Search log for AgAu2Pt3 (C2): which biaxial strain in the (001) plane gives a volume per atom of 15.83 Å³, with a tolerance of 0.02 Å³? Each point is an EAM calculation in LAMMPS 22 Jul 2025. Runs can be done at -0.8, 0, +0.8 and +1.6 % only.

First run at 0 %: 15.62 Å³. With the value too low and the fact that stretching a crystal usually gives it more volume, +1.6 % is the next setting to run. It yields 15.83 Å³. This meets the tolerance. Search finished.